Calculations with VASP, using r2SCAN, are performed candidate by candidate in order to find which of 10 crystals that contain silicon has a minimum direct gap of 0.4 eV, within 0.1 eV.

From earlier work, the volume per atom is available for each of the candidates, and is collected in the following table.

```
candidate      structure  volume per atom (Å³)
Si5Ge11             P3m1                  21.8
ZnCdSi2O6             R3                   9.8
Mg3SiGe2N6          C2/m                   9.1
Si2SnPbO8           Cmmm                  10.3
TiSi2O6               C2                  14.3
LiSiBSe4             I-4                  21.8
SiS2              rutile                  17.7
Hf2SiGeO8           Imm2                  10.5
NbSi2BiO8          I-4m2                  11.6
VIrSi       half-Heusler                  15.6
```

Which candidate to try is decided with reference to crystals that contain silicon, for which earlier work shows that a larger volume per atom is mostly accompanied by a smaller minimum direct gap. We begin with Mg3SiGe2N6, which gives 3.5 eV. Being too high, the result points towards a larger volume per atom. The choice falls on SiS2 (17.7 Å³), which gives 0.4 eV. The result agrees with the target of 0.4 eV to within the tolerance, so this crystal is the one required.